**Finding the share of Ga replaced by Al that gives Ga3BP3N (Amm2) the wanted formation energy**

We looked for the share of Ga replaced by Al at which the formation energy of Ga3BP3N (Amm2) comes to -0.398 eV/atom, give or take 0.010 eV/atom. All runs were done with PBEsol in VASP 6.6.1. Keep in mind that results exist only at 0, 33.3, 66.7 and 100 %.

At 100 %, the first result is -0.580 eV/atom.
At the end of the range, the first run gave a value that is too low. That leaves settings on one side only. Next is 66.7 %, which gives -0.468 eV/atom.
Drawing a straight line through the last two results puts the target near 46 %. The nearest setting we can use is 33.3 %, with a result of -0.393 eV/atom.
That result is within the tolerance, which ends the search.